We search 9 crystals of two elements for one with a longitudinal speed of sound of 3.981 km/s within 0.070 km/s, calculating the longitudinal speed of sound with PBE+D3(BJ) in VASP for one candidate at a time. The table below lists the mean nearest-neighbour distance of each candidate from earlier calculations.

```
candidate    structure  mean nearest-neighbour distance (Å)
La3Pb       Cu3Au type                                 3.54
GaSb       zinc blende                                 2.66
ZrTe2        CdI2 type                                 2.89
CdS          rock salt                                 2.71
HgSe          wurtzite                                 2.68
InSb       zinc blende                                 2.83
CaH2          fluorite                                 2.32
PdTe2        CdI2 type                                 2.71
AlSb       zinc blende                                 2.67
```

We rely on earlier results for crystals of two elements, in which a larger mean nearest-neighbour distance mostly accompanies a lower longitudinal speed of sound, to select among the candidates.

The first candidate, HgSe, gives 2.851 km/s.

The value falls short of the target, and we choose GaSb, whose mean nearest-neighbour distance is smaller at 2.66 Å. It gives 4.024 km/s.

This crystal meets the requirement, and no further candidates need checking.